At which strain along [111] under uniaxial stress does the volume per atom of AsTe (rock salt) reach 26.20 Å³, within 0.01 Å³? Calculations with PBE in VASP answer this. The available settings are limited to 0, +0.8, +1.6 and +2.4 %.

The search starts at 0 %, which gives 26.13 Å³. It is known that stretching a crystal usually gives it more volume. The value so far being too low, +0.8 % was chosen next and gave 26.16 Å³.

A straight line through the last two runs reaches the target at about +1.87 %. The nearest available setting, +1.6 %, gives 26.20 Å³. This meets the target of 26.20 Å³ within the tolerance, and the search stops after three runs.